# Searching among crystals that contain carbon for a prescribed density of states near the Fermi level

The question here is which of 8 crystals that contain carbon has a density of states near the Fermi level of 0.56 states/eV per atom, within 0.02 states/eV per atom. The density of states near the Fermi level is calculated with SCAN+rVV10 in VASP, for one candidate at a time.

As a starting point, the following table lists the mean nearest-neighbour distance for each candidate, as known from earlier calculations.

| candidate | structure | mean nearest-neighbour distance (Å) |
|---|---|---|
| Ti4C3 | Cmmm | 2.1145 |
| MoC | P6_3/mmc | 2.1892 |
| SmB5C | P4mm | 1.7958 |
| TaSi3Ge3C | P3m1 | 2.2122 |
| Ti5NbC3 | P31m | 2.1180 |
| Zr3NbC4 | Cmmm | 2.2972 |
| Zr2Hf2C3N | R-3m | 2.2802 |
| Si3Ge3SnC | P3m1 | 2.2353 |

Earlier results for crystals that contain carbon show that those with a larger mean nearest-neighbour distance mostly have a lower density of states near the Fermi level. This guides the choice among the candidates.

1. Taking Zr3NbC4 as the first candidate, we obtain a density of states near the Fermi level of 0.21 states/eV per atom.
2. This is too low, so a crystal with a smaller mean nearest-neighbour distance comes next: Ti4C3, whose mean nearest-neighbour distance is 2.1145 Å. It gives 0.43 states/eV per atom.
3. Being too low, this points towards a smaller mean nearest-neighbour distance. The candidate SmB5C, with a mean nearest-neighbour distance of 1.7958 Å, gives 0.59 states/eV per atom.

Taken together, the results so far and the rule that guided the search place the wanted crystal at a mean nearest-neighbour distance between 1.7958 Å and 2.1145 Å. None of the candidates not yet computed falls within that interval, so the search ends here without a match. The closest result was that of SmB5C, at 0.59 states/eV per atom.